**Search over biaxial strain in its plane for a target ionisation energy in PbO (single layer)**

We search for the biaxial strain in its plane at which the ionisation energy of PbO (single layer) reaches 4.726 eV within 0.005 eV, computing each run with PBEsol in GPAW. The setup permits runs at 0, +0.5, +1 and +1.5 %. No intermediate or further settings enter the calculation.

We begin with a run at +1.5 %. It gives 4.662 eV. The first run uses the outermost setting and returns a value that is too low, so every remaining candidate lies on one side of it. The next run uses +1 % and gives 4.692 eV. Drawing a straight line through the last two results, we expect the target at about +0.43 %. The run at +0.5 %, the nearest setting, yields 4.724 eV. We accept +0.5 %, which gives 4.724 eV and thus meets the target after three runs.